## Matching a required mean nearest-neighbour distance within crystals that contain selenium

The question is which of these 15 crystals that contain selenium has a mean nearest-neighbour distance of 2.4991 Å, within 0.0200 Å. The mean nearest-neighbour distance is calculated with LDA in CP2K, one candidate at a time. The following list gives the mean atomic mass of each candidate, known in advance.

```json
[
  {"candidate": "SnSe2 (P6_3mc)", "mean atomic mass (u)": 92.22},
  {"candidate": "Sc3SbTe3Se3 (Pm)", "mean atomic mass (u)": 87.63},
  {"candidate": "Sb4Te4SeS (P2/m)", "mean atomic mass (u)": 110.85},
  {"candidate": "SnSe2 (Fdd2)", "mean atomic mass (u)": 92.22},
  {"candidate": "Ge2SnSe3 (P3m1)", "mean atomic mass (u)": 83.48},
  {"candidate": "ZrSnTeSeS2 (P3m1)", "mean atomic mass (u)": 80.10},
  {"candidate": "MgCd2SeS2 (P3m1)", "mean atomic mass (u)": 65.37},
  {"candidate": "ZrTeSe (P-6m2)", "mean atomic mass (u)": 99.27},
  {"candidate": "Ca5SeS4 (C2/m)", "mean atomic mass (u)": 40.76},
  {"candidate": "Sn2SeS3 (P3m1)", "mean atomic mass (u)": 68.76},
  {"candidate": "Zn3Hg2SeS4 (Imm2)", "mean atomic mass (u)": 80.45},
  {"candidate": "Mo3SeS5 (Cm)", "mean atomic mass (u)": 58.57},
  {"candidate": "VAsSe4 (P-6m2)", "mean atomic mass (u)": 73.62},
  {"candidate": "Ga2Se3S2 (Cm)", "mean atomic mass (u)": 62.93},
  {"candidate": "Sn5TeSe2S2 (Imm2)", "mean atomic mass (u)": 94.32}
]
```

For crystals that contain selenium, earlier results link a higher mean atomic mass to a larger mean nearest-neighbour distance in most cases. This is used to pick the next candidate. The first candidate is ZrTeSe, with a mean nearest-neighbour distance of 2.7805 Å. To bring the value down, the next candidate has a lower mean atomic mass: Sn2SeS3 (68.76 u). The result is 2.5841 Å. A straight line through the last two results puts the target at a mean atomic mass of about 55.56 u. Of the remaining candidates, Mo3SeS5 comes closest with 58.57 u, and it gives 2.3981 Å. The straight line through the two most recent results crosses the target at a mean atomic mass of about 64.10 u. Ga2Se3S2, at 62.93 u, is the closest candidate left and gives 2.3752 Å. Against the rule of thumb, Ga2Se3S2 took the value further from the target. Clearly the mean atomic mass does not decide everything, and the search continues. Since the value falls short, a candidate with a higher mean atomic mass comes next. That is MgCd2SeS2 (65.37 u), which gives 2.4975 Å. That is within the tolerance, so this crystal is the one being looked for.